The goal is a volume per atom of 11.957 Å³ for ZrN (NiAs type), within 0.030 Å³. We vary the biaxial strain in the (0001) plane and calculate each setting with PET-OMAD-S in UPET. The workflow accepts only -1.6, -0.8, 0, +0.8 and +1.6 % as settings, so the answer has to come from this list.

We begin with 0 %, which gives 11.732 Å³. With the value too low, we turn to +0.8 %, because stretching a crystal usually gives it more volume. This run gives 11.875 Å³.

A straight line through the last two runs reaches the target at about +1.26 %. The nearest available setting is +1.6 %, which gives 12.028 Å³. We find no setting that hits 11.957 Å³. The results for +0.8 % and +1.6 % sit on either side of it, both outside the tolerance. Of the two, +1.6 % is closer, with 12.028 Å³. A straight line through both results crosses 11.957 Å³ near +1.23 %.